SiGe (P3m1): finding the pressure for a given maximum zone-centre phonon frequency without LO shift

The task is to find the pressure at which SiGe (P3m1) has a maximum zone-centre phonon frequency without LO shift of 433.1 cm⁻¹, within 1.0 cm⁻¹. The runs use PBEsol in the unnamed plane-wave code. The set of possible settings is fixed. It consists of 0, 1.5, 3, 4.5 and 6 GPa.

First run: 0 GPa, giving 406.4 cm⁻¹. A value that is too low at an end setting leaves one direction open. The search takes that direction. 3 GPa gives 420.5 cm⁻¹. From the last two runs, a straight line puts the target at about 5.7 GPa. At 6 GPa the value is 433.2 cm⁻¹. That meets the tolerance, and the search stops after three runs.